For MnTeSe (P2_1/c), the question is which strain along [001] under uniaxial stress gives a transverse strain of 0.126 % within 0.030 %. Each run is a PBEsol calculation in GPAW 26.7.0. The entries for this crystal cover -2.4, -1.2, +1.2 and +2.4 % and no other settings.

The first run, at -2.4 %, gives 0.290 %. So far the value is too high. It is known that a crystal that is stretched in one direction usually shrinks across it. Accordingly +1.2 % is tried next and yields -0.141 %. Drawing a straight line through the last two runs puts the target near -1.0 %. The closest available setting is -1.2 %, which gives 0.143 %. The result lies within the tolerance, and the search stops here.